Our task is to find the biaxial strain in the (001) plane at which Al2InP3 (Cmc2_1) has a density of 3.222 g/cm³, within 0.005 g/cm³. Calculations with GFN1-xTB, run in tblite, will answer it. We can carry out runs at -2.25, -1.5, -0.75 and 0 % and at no other settings.

The first run, at -0.75 %, gives 3.189 g/cm³. So far the value is too low. Physics gives a clear hint here: stretching a crystal usually lowers its density. Following that hint, we move to -1.5 % and obtain 3.224 g/cm³. That is close enough to the target of 3.222 g/cm³, so we stop.